To find which of 12 crystals that contain antimony reaches a Grüneisen parameter of 0.65 within 0.05, calculations with PBEsol in VASP 6.6.1 are made candidate by candidate. For each candidate, earlier calculations give the formation energy shown in the table.

| candidate | formation energy (eV/atom) |
|---|---|
| Lu3YNi4Sb4 (P-43m) | -0.9134 |
| Li3Sb (P6_3/mmc) | -0.6386 |
| Al4SbP3 (R3m) | -0.3967 |
| GaAlSb2 (P3m1) | -0.1026 |
| AlBSb2 (R3m) | 0.3375 |
| Mg4Ag4BiSb3 (P-43m) | -0.2267 |
| LuPdSb (half-Heusler) | -1.0769 |
| Cs2AgSbCl6 (Fm-3m) | -1.3432 |
| YNiSb (half-Heusler) | -0.9519 |
| In3Sb2P (Imm2) | -0.0931 |
| TlSbTe2 (R-3m) | -0.2013 |
| Mg4AgAu3Sb4 (P-43m) | -0.4010 |

For crystals that contain antimony, earlier results indicate that the Grüneisen parameter is mostly smaller where the formation energy is higher. The search uses this as a guide. The search starts with Lu3YNi4Sb4, which gives 1.65. Next, because the value is too high, comes TlSbTe2, whose formation energy of -0.2013 eV/atom is higher. Its result is 1.72. Contrary to the rule of thumb, TlSbTe2 moved the result away from the target. The formation energy therefore does not decide everything, and the search continues. Since the result is too high, the next candidate has a higher formation energy. This is AlBSb2, at 0.3375 eV/atom, and it gives 0.63. Since this is within the tolerance of the target value, this crystal is the one that was looked for, found after three runs.